We want to find the pressure at which the density of HfTi2NbSi4 (Pmmm) reaches 6.87 g/cm³, within 0.02 g/cm³. To answer this, we run calculations with PBEsol in VASP. We can only run the calculations at 0, 2.5, 5 and 7.5 GPa.

At 5 GPa, our first run yields 6.77 g/cm³. The current value is too low, and pressure raises the density. The next setting is therefore 7.5 GPa. It returns 6.87 g/cm³. The search stops here, with two runs in total, because this value matches 6.87 g/cm³ closely enough.